Matching a wanted mean nearest-neighbour distance across crystals of space group R-3

We search 10 crystals of space group R-3 for a mean nearest-neighbour distance of 2.56 Å, allowing 0.02 Å. One candidate at a time is calculated with PBE in the unnamed plane-wave code. Known values of the mean atomic mass for the candidates are listed here.

```
candidate,mean atomic mass (u)
MgSiO3,20.1
VMnB2S6,32.0
Hf3Ni4,110.0
HfNiO3,57.0
MgCoO3,26.2
VMnB2O6,22.3
GaIn3O6,51.0
MgSnB2O6,26.1
NaSbO3,38.5
VMnB2Se6,60.1
```

For crystals of space group R-3, earlier results link mean atomic mass and mean nearest-neighbour distance: where the mean atomic mass is higher, the mean nearest-neighbour distance is mostly larger. This trend guides the choice. The calculation for MgCoO3, the first candidate, gives 1.91 Å. The value falls short of the target. A crystal with a higher mean atomic mass is next, Hf3Ni4 with 110.0 u, and it gives 2.55 Å. That meets the tolerance. The search ends here after two runs.